Among 12 crystals that contain germanium, we look for one with a volume per atom of 9.862 Å³ ± 0.700 Å³. Candidates are calculated one by one with PET-MAD-S 1.6 in UPET.

The table lists the known mean atomic mass of every candidate.

```
candidate	mean atomic mass (u)
Si7Ge3Sn2 (Cm)	54.33
GeCN2O (P2_1)	25.73
Ge2Sn (C2/m)	87.99
ZnGeN2 (R-3m)	41.51
Si4GeSnP8 (Pm)	39.39
Ge5C3 (Pmm2)	49.90
Ge2SnO6 (C2/c)	40.00
Mg4SiGe (R-3m)	32.99
Ge2Pb (P-6m2)	117.49
SiGe7 (P-43m)	67.06
HfPdGe2 (P4/mmm)	107.54
GeSb2S4 (I-4m2)	63.48
```

Earlier calculations on crystals that contain germanium show mean atomic masses and volumes per atom rising mostly together: a higher mean atomic mass tends to come with a larger volume per atom. The search relies on this.

The first calculation, for HfPdGe2, gives a volume per atom of 16.392 Å³. The value is too high. Moving to a lower mean atomic mass, we take Ge2Sn, whose mean atomic mass is 87.99 u, and obtain 26.894 Å³. The rule of thumb fails for Ge2Sn, whose result is further from the target. Since the mean atomic mass does not tell the whole story, the search continues. To bring the value down, the next choice has a lower mean atomic mass: Mg4SiGe, with 32.99 u, giving 21.297 Å³. The last result is above the target, so GeCN2O follows, whose mean atomic mass of 25.73 u is lower. It yields 9.508 Å³. This crystal is the match, and the search concludes.